Matching a target band gap within crystals that contain germanium

Problem: which of 10 crystals that contain germanium has a band gap of 0.957 eV, within 0.090 eV? The band gap is calculated with MS2 in GPAW, one candidate at a time. The crystal structures were relaxed beforehand with another method, r2SCAN. For all candidates, the mean atomic mass is given below:

<table>
<tr><th>candidate</th><th>structure</th><th>mean atomic mass (u)</th></tr>
<tr><td>NaGeNO</td><td>R3m</td><td>31.4</td></tr>
<tr><td>ZnRu2Ge</td><td>P4/mmm</td><td>85.0</td></tr>
<tr><td>SiGe7</td><td>Amm2</td><td>67.1</td></tr>
<tr><td>SiGe3</td><td>R3m</td><td>61.5</td></tr>
<tr><td>SiGe3</td><td>P6_3mc</td><td>61.5</td></tr>
<tr><td>Si4Ge5Sn2C</td><td>Cm</td><td>60.4</td></tr>
<tr><td>Si7Ge</td><td>P3m1</td><td>33.7</td></tr>
<tr><td>ZrSi2GeO8</td><td>C2</td><td>29.0</td></tr>
<tr><td>TiSi2GeO8</td><td>Imm2</td><td>25.4</td></tr>
<tr><td>Si3Ge</td><td>C2/m</td><td>39.2</td></tr>
</table>

Guide for the choice: in earlier results for crystals that contain germanium, the band gap is mostly smaller where the mean atomic mass is higher.

For SiGe7, the first candidate, the calculation gives 0.000 eV. Too low. Next is Si4Ge5Sn2C, chosen for its lower mean atomic mass of 60.4 u, and it gives 0.000 eV. The result lies below the target, so Si3Ge, whose mean atomic mass is lower at 39.2 u, is tried. It gives 0.941 eV. Since this result meets the target within the tolerance, this crystal is the answer.